# Matching a required elastic constant C12 within crystals that contain silicon

For 9 crystals that contain silicon I look for an elastic constant C12 of 32.49 GPa, allowing 4.00 GPa. The elastic constant C12 is calculated in MACE 0.3.16 with MACE-MPA-0+D3(BJ), one candidate after another. The following table collects the volumes per atom of the candidates, taken from earlier calculations.

```
candidate       structure  volume per atom (Å³)
LuNbSi2O8           I-4m2                  11.0
TiNiSi       half-Heusler                  13.9
SiBiTe3             P-31m                  31.9
SiPbAsP               R3m                  26.4
CuSiSbS               R3m                  21.3
CuSiAsS               R3m                  18.6
CuSiBiS               R3m                  22.5
ZrSiS              P4/nmm                  16.3
Sr3Si6N2O12           P-3                  12.9
```

The choice is guided by a trend seen earlier for crystals that contain silicon. Where the volume per atom is larger, the elastic constant C12 is mostly lower.

Beginning with CuSiBiS, I get 50.65 GPa. That is too high, so I turn to a crystal with a larger volume per atom: SiPbAsP, whose volume per atom is 26.4 Å³. It gives 29.96 GPa. So this is the crystal the search was meant to find.